The goal here is to find, among 16 films that contain mercury, a crystal with an ionisation energy of 5.924 eV, within 0.030 eV. Each candidate is calculated separately with PBEsol in Quantum ESPRESSO 7.5.

For each candidate we already have the mean nearest-neighbour distance from previous calculations:

| candidate | crystal structure | film | mean nearest-neighbour distance (Å) |
|---|---|---|---|
| ZnHg4Se5(11-20) | R3m | 4.3 Å | 2.5160 |
| Hg3SeS2(110) | – | 12 Å, Se at the surface | 2.5092 |
| Hg2P3Cl(001) | C2/c | 3.7 Å | 2.3558 |
| CdHg4Te5(11-20) | R3m | 4.6 Å | 2.7490 |
| Zn4HgS5(11-20) | R3m | 5.8 Å | 2.2893 |
| ZnCdHgTe3(100) | Imm2 | 6.7 Å | 2.6981 |
| Cu2HgI4(101) | I-42m | 16.2 Å | 2.5729 |
| Zn3Hg2SeS4(11-20) | R3m | 7.9 Å | 2.3277 |
| Cd3Hg2Te5(100) | I-4m2 | 9.2 Å | 2.7724 |
| Cd3HgTe3Se(11-20) | R3m | 11.3 Å | 2.7205 |
| MgHg2Te2S(100) | Imm2 | 6.7 Å | 2.6168 |
| CdHgSeS(11-20) | R3m | 4.2 Å | 2.4867 |
| Cd3HgTe4(010) | Cm | 11.5 Å | 2.7779 |
| HgSe(110) | zinc blende | 8.8 Å | 2.5884 |
| Hg2SeS(110) | – | 9 Å, S at the surface | 2.5219 |
| Cd2Hg2Te3Se(11-20) | P3m1 | 11.3 Å | 2.7214 |

We can narrow the search with a trend seen in earlier results for films that contain mercury: those with a larger mean nearest-neighbour distance mostly have a lower ionisation energy. The search starts with Cd3HgTe3Se(11-20), which gives 5.207 eV. That is too low. Moving to a smaller mean nearest-neighbour distance, we take Zn4HgS5(11-20), whose mean nearest-neighbour distance is 2.2893 Å. Its result is 5.918 eV. The search ends here, as this crystal matches what we were looking for.